Target: a density of 5.42 g/cm³ (tolerance 0.01 g/cm³) for In4SbAs2P (Pmm2), adjusted through the biaxial strain in the (001) plane. Method: GFN1-xTB, tblite. Calculations are available only at -2.4, -1.2, 0, +1.2 and +2.4 %.

Starting at 0 %, the calculation gives 5.45 g/cm³. The result is too high. The side of the next step is fixed by the fact that stretching a crystal usually lowers its density, and the run at +2.4 % gave 5.39 g/cm³. A straight line through the last two runs reaches the target at about +1.2 %. The nearest available setting is +1.2 %, which gives 5.41 g/cm³. This meets the target within the tolerance, so the search terminates.